Which of 10 crystals that contain cadmium has a band gap of 2.56 eV, to within 0.03 eV, is determined by calculating one candidate after another with PBE0@PBE in GPAW. The geometries were not relaxed in these calculations but had been optimized earlier with PBE.

For all candidates, the mean atomic mass is available beforehand. The values are listed below.

\begin{tabular}{lrr}
\hline
candidate & structure & mean atomic mass (u) \\
\hline
MgCd2SnS4 & Pmm2 & 62.0 \\
ZnBe2CdTeSe3 & Pmm2 & 70.0 \\
Ga2Cd3GeO8 & Cm & 48.4 \\
AlGaCd3SnO8 & Cm & 48.6 \\
MgCdTe2 & R3m & 98.0 \\
Cd4Te3Se & P-43m & 113.9 \\
MgCdO2 & P3m1 & 42.2 \\
CdPb2Se3 & P-3m1 & 127.3 \\
CdSe2 & Pa-3 & 90.1 \\
Ga2Cd3SnO8 & Cm & 51.7 \\
\hline
\end{tabular}

Among crystals that contain cadmium, earlier results indicate that the band gap is mostly smaller where the mean atomic mass is higher. This trend was used in selecting candidates.

The search is started with CdSe2, which gives 2.16 eV. With the result below the target, MgCd2SnS4 is selected next for its lower mean atomic mass of 62.0 u. This yields 2.56 eV. As this value lies within the tolerance of the target, the search among the crystals was concluded with this candidate.